For Be (hcp), we look for the share of Be replaced by Zr that brings the density to 1.85 g/cm³, allowing a tolerance of 0.20 g/cm³. Each run is a calculation with PBE in VASP 6.6.1. We should keep in mind that runs can only be made at the following settings: 0, 16.7, 50, 83.3 and 100 %.

The first calculation is done at 50 %. It gives 5.11 g/cm³. That is too high, and from one run we cannot tell which way to go. So we try 16.7 % as well, which gives 3.23 g/cm³.

The last step went the right way but not far enough, so we go on to 0 %. This gives 1.89 g/cm³. This result is within the tolerance, so the search is finished.